Which of the crystals of three elements has the wanted effective hole mass

Which of 13 crystals of three elements has an effective hole mass of 1.7 mₑ, within 0.1 mₑ? The effective hole mass is calculated for one candidate at a time, with LAK in VASP 6.6.1. From earlier calculations, we already have the minimum direct gap for each candidate:

\begin{tabular}{lr}
\hline
candidate & minimum direct gap (eV) \\
\hline
K3SbS4 (I-43m) & 2.925 \\
Sr2TiO4 (I4/mmm) & 2.790 \\
LaAlO3 (R-3c) & 4.587 \\
Cs2NaI3 (P-3m1) & 4.029 \\
Al2SbAs (R3m) & 1.012 \\
Na3SbS4 (I-43m) & 2.732 \\
Sr3P2O8 (R-3m) & 6.610 \\
CaZnO2 (R-3m) & 3.743 \\
GaInN2 (P-4m2) & 0.821 \\
Al2InSb3 (P3m1) & 0.990 \\
ZnGe2O3 (C2/m) & 2.693 \\
Sr3Si2As4 (C2/c) & 1.450 \\
LuYF6 (P2/m) & 7.893 \\
\hline
\end{tabular}

Earlier results for crystals of three elements show a trend. Those with a larger minimum direct gap mostly have a larger effective hole mass. This guides the choice.

1. First up: Al2SbAs, with an effective hole mass of 0.2 mₑ.
2. The value is below the target. Next is LaAlO3, with a larger minimum direct gap of 4.587 eV. It gives 1.7 mₑ.

Close enough. This is the crystal with a result near 1.7 mₑ, and no more candidates are needed.